Calculations with PBEsol, carried out in VASP, were used to determine the pressure at which the mean nearest-neighbour distance of Co3PdPt2O6 (C2/m) equals 1.8847 Å within 0.0030 Å. The search is restricted to the computed settings, namely 0, 4, 8 and 16 GPa.

A first calculation at 8 GPa gives 1.8936 Å. As pressure usually brings the atoms closer together, and the value obtained so far was too high, the search continued with 16 GPa. The result was 1.8796 Å. The closest result, 1.8796 Å, was obtained with 16 GPa, but it is not within the tolerance. Neither is the result of the neighbouring setting. The two settings, 8 GPa and 16 GPa, give values on either side of 1.8847 Å, and a linear estimate places the target at approximately 13.1 GPa.